## Screening crystals that contain calcium by maximum zone-centre phonon frequency without LO shift

Which of 13 crystals that contain calcium has a maximum zone-centre phonon frequency without LO shift of 268.26 cm⁻¹, within 30.00 cm⁻¹? I calculated the maximum zone-centre phonon frequency without LO shift for one candidate at a time, using PBEsol in VASP 6.6.1.

The bulk modulus for each candidate, from earlier calculations:

| candidate | bulk modulus (GPa) |
|---|---|
| CaSi (Cmcm) | 56.9 |
| Ca2TiSnO6 (P4/mmm) | 174.7 |
| CaMg2Bi2 (P-3m1) | 38.3 |
| Ca2Sb (I4/mmm) | 37.6 |
| Ca2TiSiO6 (P4/mmm) | 202.3 |
| Sr2CaBi2 (P-3m1) | 30.4 |
| CaCd2P2 (P-3m1) | 63.7 |
| CaAl2S4 (spinel) | 75.8 |
| Ca2PCl (R-3m) | 38.9 |
| CaCl2 (fluorite) | 43.6 |
| CaZrO3 (cubic perovskite) | 166.7 |
| CaWO3 (cubic perovskite) | 215.4 |
| CaIrSi3 (I4mm) | 119.7 |

Earlier results for crystals that contain calcium point to a rule that holds for most of them: a higher bulk modulus goes with a higher maximum zone-centre phonon frequency without LO shift. The candidates were picked on that basis.

The search begins with CaZrO3, whose maximum zone-centre phonon frequency without LO shift is 611.71 cm⁻¹. Above the target. CaAl2S4 has a lower bulk modulus, 75.8 GPa, and gives 397.45 cm⁻¹. That is too high, so the next candidate has a lower bulk modulus: Ca2PCl, at 38.9 GPa. It gives 275.80 cm⁻¹. This crystal is the one being sought, so the search ends after three runs.